For Na4CuPdF8 (P-1), we vary the biaxial strain in the (100) plane until the density matches 3.95 g/cm³ to within 0.01 g/cm³, calculated with r2SCAN in the unnamed plane-wave code. The accessible settings are restricted to -1.6, -0.8, 0, +0.8 and +1.6 %.

Starting from 0 %, the calculation gives 3.92 g/cm³.

-0.8 % is chosen next because the value is too low and stretching a crystal usually lowers its density. This run gives 3.95 g/cm³.

This value falls inside the tolerance, which concludes the search.